## Which of the crystals that contain niobium has the wanted mean nearest-neighbour distance

Among 11 crystals that contain niobium, we look for one whose mean nearest-neighbour distance is 2.2846 Å, to within 0.0300 Å. Each candidate is calculated separately with revPBE, using SIESTA 5.4.2.

Each candidate comes with a known mean atomic mass, listed here.

| candidate | structure | mean atomic mass (u) |
|---|---|---|
| Ta2NbN3 | P-62m | 82.80 |
| TaNbIn2Fe4 | R-3m | 90.86 |
| Nb3Sn | Pm-3n | 99.36 |
| TiNbMo2 | P2/m | 83.17 |
| Nb6CN5 | P2/m | 53.29 |
| Zr2Nb2MoC5 | R-3m | 52.43 |
| Nb2W3 | I4/mmm | 147.47 |
| TaNb3C4 | Imm2 | 63.46 |
| NbCr3N4 | P4/mmm | 38.12 |
| Nb6P5C | P2/m | 60.36 |
| TaNbMo2 | P2/m | 116.44 |

In earlier results for crystals that contain niobium, crystals whose mean atomic mass is higher mostly have a mean nearest-neighbour distance that is larger. This gives us a reasonable order in which to try the candidates. The first candidate is TaNbMo2, and its mean nearest-neighbour distance comes out as 2.7809 Å. This is too high, so we turn to a crystal with a lower mean atomic mass: Nb6P5C, whose mean atomic mass is 60.36 u. It gives 2.3996 Å. A linear estimate gives a mean atomic mass of about 43.45 u. Among the remaining candidates, NbCr3N4 comes closest at 38.12 u. It gives 2.0859 Å. From a linear estimate based on the last two runs, the target should lie at a mean atomic mass near 52.21 u. The closest candidate left is Zr2Nb2MoC5, with 52.43 u. Its result is 2.2683 Å. This is close enough to the target, so we have found the crystal in question.